Which of 10 crystals that contain nitrogen has a band gap of 0.695 eV, within 0.100 eV? The band gap was calculated with PBEsol in FLEUR MaX-R8.1, one candidate at a time. For each candidate the mean atomic mass is already known. It is listed here.

| candidate | mean atomic mass (u) |
|---|---|
| ScAl2GaN4 (Pm) | 28 |
| Sc2AlInN4 (R-3m) | 36 |
| ZrTiV2N4 (Pmm2) | 37 |
| ZrWN2 (P-3m1) | 76 |
| Sc2AlGaN4 (P4/mmm) | 30 |
| Ga2InN3 (I-4m2) | 49 |
| Y2GaIn2N5 (R-3m) | 55 |
| Fe3RhN (Pm-3m) | 57 |
| HfTiCrN3 (P3m1) | 53 |
| Si2GeN4 (R3m) | 26 |

Within crystals that contain nitrogen, the mean atomic mass and the band gap have mostly moved in opposite directions in earlier results: a higher mean atomic mass, a smaller band gap. That helps decide where to look.

1. The search begins with HfTiCrN3, which gives 0.000 eV.
2. Since the value is too low, the next candidate should have a lower mean atomic mass. That is Ga2InN3, at 49 u, and it yields 0.656 eV.

That matches the target of 0.695 eV, and the search ends with this crystal.